Goal: a mean nearest-neighbour distance of 1.919 Å, within 0.030 Å, among 13 crystals that contain aluminium. Method: LAK in VASP, applied to one candidate after another.

For each candidate, the mean atomic mass is already known:

```
candidate           mean atomic mass (u)
GaAlAs2 (P3m1)                      61.6
Ti4AlPbC2 (P-6m2)                   56.2
Al5Mo (P6_322)                      38.5
Al4Ni3Pt (Cmmm)                     59.9
YAlN2 (P-6m2)                       36.0
Al2In2Sb3As (Amm2)                  90.5
TaAl (WC type)                     104.0
YAl5N6 (C2/m)                       25.7
TaAlNi2 (Heusler)                   81.3
VAlB4 (Pmmm)                        20.2
AlIn3As4 (P-43m)                    83.9
Al2InAsP2 (P3m1)                    50.9
Al3Cu2 (P-3m1)                      41.6
```

Among crystals that contain aluminium, a higher mean atomic mass mostly goes with a larger mean nearest-neighbour distance. Earlier results show this. It guides which candidate to try next.

Starting with Al5Mo, we obtain 2.749 Å. The result is too high. VAlB4 has a lower mean atomic mass, namely 20.2 u. It comes out at 1.922 Å. The target was 1.919 Å. This crystal meets it, so the search stops here.